Matching a target elastic constant C11 within crystals that contain carbon

Using MACE-MPA-0 in MACE 0.3.16, we calculate the elastic constant C11 of 10 crystals that contain carbon one by one until one comes within 20.00 GPa of 610.21 GPa.

The table below lists the formation energy for each candidate, as found in earlier calculations.

| candidate | formation energy (eV/atom) |
|---|---|
| SnC (wurtzite) | 0.7356 |
| Ta3CrC2 (P6_3/mmc) | -0.3463 |
| HfTaNbC3 (I4mm) | -0.7658 |
| Ge3Sn5C4 (P3m1) | 0.5411 |
| TiCrC2 (P4/mmm) | -0.4027 |
| Hf4C3N (Pm-3m) | -1.2859 |
| Ta4GeC3 (P-43m) | 0.2259 |
| LuNbC2 (R-3m) | -0.5641 |
| HfTiCN (R-3m) | -1.3676 |
| YB5C (P4mm) | -0.3390 |

For crystals that contain carbon, earlier results suggest that the formation energy and the elastic constant C11 tend to move in opposite directions: a higher formation energy mostly means a lower elastic constant C11. That guides which candidate to try. First up is LuNbC2, with an elastic constant C11 of 412.01 GPa. Since that falls short, we go for a lower formation energy. Hf4C3N, with a formation energy of -1.2859 eV/atom, gives 609.80 GPa. This is close enough to the target of 610.21 GPa, so the search ends with this crystal after two runs.